## Finding a target surface energy among films with (110) faces

You wanted to know which of the 14 films with (110) faces has a surface energy of 0.59 J/m², within 0.10 J/m². Since the surface energy has to be calculated for one candidate at a time, I ran them one after another with PBE in VASP 6.6.1. Earlier calculations give the mean nearest-neighbour distance for every candidate, and I have collected these in the following table.

| candidate | crystal structure | film | mean nearest-neighbour distance (Å) |
|---|---|---|---|
| Na2Se(110) | antifluorite | 4.8 Å | 2.8605 |
| MnNi2Si(110) | Heusler | 6.0 Å | 2.4111 |
| HfPtSi(110) | half-Heusler | 10.8 Å | 2.5635 |
| PdPtSi(110) | half-Heusler | 8.1 Å | 2.4398 |
| TaB(110) | rock salt | 11.4 Å | 2.2579 |
| InAgS2(110) | I-42d | 4.2 Å | 2.4357 |
| TaTe4(110) | P4/mcc | 9.4 Å | 2.8638 |
| LuAuSn(110) | half-Heusler | 7.1 Å | 2.8696 |
| TaW(110) | CsCl type | 11.5 Å | 2.7659 |
| ZrGeTe4(110) | Cmc2_1 | 3.8 Å | 2.7026 |
| GaSb(110) | zinc blende | 8.8 Å | 2.6797 |
| CsNaAu2(110) | P4/mmm | 8.3 Å | 3.1652 |
| MgO(110) | zinc blende | 11.4 Å | 1.9541 |
| HfTiCN(110) | P4/mmm | 6.7 Å | 2.1675 |

The choice was guided by earlier results for films with (110) faces, where those with a larger mean nearest-neighbour distance mostly have a lower surface energy.

I started with HfTiCN(110), whose surface energy came out at 1.51 J/m². Being too high, the result pointed to a crystal with a larger mean nearest-neighbour distance. That was PdPtSi(110), at 2.4398 Å, with a result of 1.25 J/m². From a straight line through the last two results I estimated a mean nearest-neighbour distance of about 3.1310 Å, and CsNaAu2(110), at 3.1652 Å, was the closest one still untried. Its result was 0.15 J/m². A straight line through the last two results puts the target at a mean nearest-neighbour distance of about 2.8750 Å. Of the crystals left, LuAuSn(110) comes nearest, at 2.8696 Å, and it gave 1.18 J/m². After four runs, the search has come up empty. Going by the results so far and the rule we used to pick candidates, the crystal we want should have a mean nearest-neighbour distance between 2.8696 Å and 3.1652 Å, but none of the untried candidates falls in that range. The closest we got was CsNaAu2(110)'s, at 0.15 J/m².